Point defects in crystals that contain magnesium: picking one by its maximum gap near the Fermi level

We have 9 point defects in crystals that contain magnesium and want one whose maximum gap near the Fermi level is 1.110 eV, give or take 0.060 eV. We calculate the maximum gap near the Fermi level for one candidate after another with PBEsol in GPAW.

Here is the distance to the site's neighbours for each candidate, taken from earlier calculations.

\begin{tabular}{lrrr}
\hline
candidate & crystal structure & defect & mean distance to neighbours (Å) \\
\hline
MgHgTeSe & R3m & 25\% In & 2.7935 \\
MgAl2H8 & – & Pb-doped, sheet, cell of 44 atoms & 1.8999 \\
MgGeP2 & I-42d & Sb-doped, cell of 32 atoms & 2.5784 \\
Mg2SiSnN4 & I-4 & In-doped, cell of 32 atoms & 2.1062 \\
MgZn5O6 & P3m1 & F-doped, cell of 36 atoms & 2.1728 \\
MgZn5Te2S4 & P3m1 & 8.33\% N & 1.9670 \\
Mg3ZnSe4 & Cmmm & Sb-doped, cell of 32 atoms & 2.7925 \\
MgSiAs2 & I-42d & Sn-doped, cell of 32 atoms & 2.5944 \\
MgCdTe2 & R3m & P-doped, +0.75\% biaxial strain in the (0001) plane, cell of 28 atoms & 2.5089 \\
\hline
\end{tabular}

Earlier results for point defects in crystals that contain magnesium show that those with a larger distance to the site's neighbours mostly have a smaller maximum gap near the Fermi level. We use that to pick which candidate to try. The first candidate is MgHgTeSe with 25% In, which gives 0.271 eV. Too low. We move to a smaller distance to the site's neighbours and take P-doped MgCdTe2, whose distance to the site's neighbours is 2.5089 Å. It gives 1.107 eV. So this is the crystal we are looking for, and we stop after two runs.